## The work function of films that contain titanium and the search for a target value

This section describes a search among 10 films that contain titanium for a work function of 4.819 eV, allowing 0.040 eV. Candidates are calculated one at a time with r2SCAN in the unnamed plane-wave code.

For each candidate, the mean nearest-neighbour distance is already known from earlier calculations, and we list it below.

| candidate | crystal structure | film | mean nearest-neighbour distance (Å) |
|---|---|---|---|
| TiAlAg2(110) | P4/mmm | 8.4 Å | 2.73 |
| TiAl4(11-20) | R-3m | 4.4 Å | 2.72 |
| Ti8Ni2O5(10-11) | – | 11 Å, Ni at the surface | 2.05 |
| TiPtSi2(010) | Pmc2_1 | 18.7 Å | 2.40 |
| Ti2BC(100) | P2_1/m | 4.4 Å | 2.01 |
| Ti3CoPd2Ge3(010) | Amm2 | 5.7 Å | 2.52 |
| TiTaAlC(11-20) | P-3m1 | 4.6 Å | 2.23 |
| TiN(110) | rock salt | 9.0 Å | 2.04 |
| Ti2TaBi(110) | P4/mmm | 12.3 Å | 2.80 |
| ZrTi7N4(010) | Amm2 | 10.5 Å | 2.05 |

The search is guided by a trend seen in earlier results for films that contain titanium, namely that those with a larger mean nearest-neighbour distance mostly also have a larger work function.

Our first calculation is for Ti8Ni2O5(10-11), and the result is 4.237 eV. This is too low, so the next candidate should have a larger mean nearest-neighbour distance. We take TiPtSi2(010), with a mean nearest-neighbour distance of 2.40 Å, and obtain 4.845 eV. With this value inside the tolerance, the search is complete after two runs, and this crystal is the one sought.